# Screening of crystals that contain aluminium by Young's modulus

Which of 13 crystals that contain aluminium has a Young's modulus of 218.9 GPa, within 10.0 GPa? The Young's modulus is calculated with PBEsol in VASP 6.6.1 for one candidate at a time. The following table reports the formation energy of each candidate from earlier calculations.

| candidate | formation energy (eV/atom) |
|---|---|
| MgZnAl4Te8 (F-43m) | −0.4269 |
| Lu2NbAlO7 (Cm) | −3.2423 |
| Al3Ni5 (Cmmm) | −0.5840 |
| AlGa3O6 (R3) | −2.2508 |
| ScAlAs2 (P-4m2) | −0.5575 |
| Zr2AlSi2 (Immm) | −0.8207 |
| Al4As2PN (R3m) | −0.4415 |
| AlN (rock salt) | −1.4167 |
| YScAlInO6 (R3) | −2.9895 |
| ZnAl3Rh4 (Im-3m) | −0.9561 |
| Al4As3P (P3m1) | −0.4591 |
| BaMgAl3 (I-4m2) | −0.2006 |
| Al2PbTe4 (I422) | −0.3728 |

Among crystals that contain aluminium, a higher formation energy mostly goes with a smaller value of Young's modulus, according to earlier results. The search makes use of this. First, MgZnAl4Te8 is calculated, giving a Young's modulus of 56.6 GPa. Because the result is too low, AlN is calculated next. Its formation energy of −1.4167 eV/atom is lower, and it yields 531.6 GPa. From a linear estimate, the target corresponds to a formation energy of about −0.7651 eV/atom. The search continues with Zr2AlSi2, whose formation energy of −0.8207 eV/atom is nearest, and obtains 212.0 GPa. With this result the search for a crystal matching 218.9 GPa is complete.